**A search among single layers that contain bromine for a chosen band gap**

In this section I look among 11 single layers that contain bromine for one whose band gap is 3.429 eV, to within 0.100 eV. Each candidate was calculated in turn with r2SCAN, using VASP 6.6.1.

The table below gives the mean nearest-neighbour distance for each candidate, as obtained in earlier calculations.

```
candidate   mean nearest-neighbour distance (Å)
CrSBr                                    2.4312
CdGeBr6                                  2.5371
BiBrO                                    2.6171
ZnCoBr4                                  2.5971
PbBrF                                    2.7490
BiBr3                                    2.8839
HgGeBr6                                  2.5421
ZnBr2                                    2.6209
Cr2I2Br3Cl                               2.5126
Mg2Br3Cl                                 2.5890
ZnGeBr6                                  2.5116
```

For single layers that contain bromine, previous results indicate that the band gap is mostly larger when the mean nearest-neighbour distance is larger. This tells me which candidate to take next.

The search starts with CdGeBr6. Its band gap is 1.917 eV.

The result is below the target. Moving to a larger mean nearest-neighbour distance, I took PbBrF, at 2.7490 Å, which gives 3.490 eV.

The search is over: this is the crystal that meets the target of 3.429 eV.